The question addressed here is which biaxial strain in the (0001) plane brings the maximum zone-centre phonon frequency without LO shift of Ti2AlCuO6 (R3) to 759 cm⁻¹, to within 2 cm⁻¹, and it is answered by a series of r2SCAN calculations with the unnamed plane-wave code. The setup permits computations at -2.25, -1.5, -0.75 and 0 %, and no further settings are included in the series.

We begin at 0 %, where the calculation yields 727 cm⁻¹. With the first run placed at the outermost setting and its result below the target, every remaining candidate lies on one side. The next step is -1.5 %, and it gives 748 cm⁻¹. The linear estimate from the last two runs places the target at roughly -2.29 %, so the next run is made at -2.25 %, the nearest setting available. It gives 759 cm⁻¹. This lies within the tolerance around the target of 759 cm⁻¹, so the search ends here after three runs.